# Searching films with (010) faces for a target density of states near the Fermi level

Using PBE in VASP 6.6.1, the density of states near the Fermi level is calculated candidate by candidate until one of the 9 films with (010) faces comes within 0.02 states/eV per atom of 0.88 states/eV per atom. Each candidate's mean nearest-neighbour distance comes from earlier calculations and is shown in the following table.

```
candidate        crystal structure                    film  mean nearest-neighbour distance (Å)
FeNiB2(010)                   Amm2                   4.4 Å                                 1.93
ZrSi(010)                     Pnma                   5.7 Å                                 2.55
NiPdTe4(010)                  C2/m                   6.0 Å                                 2.56
IrMoO5(010)                   Amm2                   3.9 Å                                 1.87
NiPtSi2(010)                Pmc2_1                  17.6 Å                                 2.34
TiTa3(010)                    Cmmm                   7.0 Å                                 2.78
BaSr2CaMg4(010)                  –  8 Å, Ca at the surface                                 3.28
CoCuAg(010)                 P2_1/m                   4.0 Å                                 2.46
ZrHfTiN3(010)                 Imm2                   4.5 Å                                 2.17
```

For films with (010) faces, earlier results suggest that the density of states near the Fermi level is mostly higher where the mean nearest-neighbour distance is larger. Candidates are chosen with this in mind.

The search begins with FeNiB2(010), which gives 0.76 states/eV per atom.

That is too low, so a crystal with a larger mean nearest-neighbour distance comes next: ZrHfTiN3(010), with 2.17 Å. It gives 0.52 states/eV per atom.

The result for ZrHfTiN3(010) moved away from the target, against the rule of thumb, so mean nearest-neighbour distance is not all that counts. The search goes on. With the result too low, ZrSi(010) follows, having a larger mean nearest-neighbour distance of 2.55 Å. It gives 0.42 states/eV per atom.

This does not fit the rule of thumb: the result for ZrSi(010) is further from the target, showing that mean nearest-neighbour distance alone does not settle it. The search continues. Since the value is below the target, a candidate with a larger mean nearest-neighbour distance is chosen: BaSr2CaMg4(010), at 3.28 Å. Its result is 0.89 states/eV per atom.

This is the crystal that was looked for, so the search ends here.